I looked for the biaxial strain in the (0001) plane that brings the band gap of Si5P6O25 (R-3) to 5.38 eV, within 0.02 eV, using PBE in GPAW and trying one setting after another. Bear in mind that the calculations can be set up at 0, +1.2, +2.4 and +3.6 % and at no other settings.

My starting point was +1.2 %, and the result there was 5.51 eV. It was too high, and without a second point I had no idea which way to go, so I ran +3.6 % as well, giving 5.23 eV. A straight line through the last two runs reaches the target at about +2.3 %, and the nearest setting available is +2.4 %, which gave 5.39 eV. This run, at +2.4 %, gave 5.39 eV, which is close enough to 5.38 eV, and so three runs were enough.